### The biaxial strain in the (11-20) plane at which Sn2PbSe2S (P-3m1) attains a chosen mean nearest-neighbour distance

We ask at which biaxial strain in the (11-20) plane the mean nearest-neighbour distance of Sn2PbSe2S (P-3m1) reaches 2.828 Å, within 0.005 Å, and answer this with PBEsol calculations in GPAW. Runs are available at -3.6, -2.4, -1.2 and 0 % and at no other settings.

Beginning at 0 %, we find 2.935 Å. The value so far is too high. Since stretching a crystal usually moves its atoms apart, the next run moved to -2.4 %, which gave 2.862 Å. A straight line through the last two runs reaches the target at about -3.5 %. The nearest available setting is -3.6 %, which gives 2.826 Å. This is close enough to 2.828 Å to satisfy the tolerance, and the search stops at this point.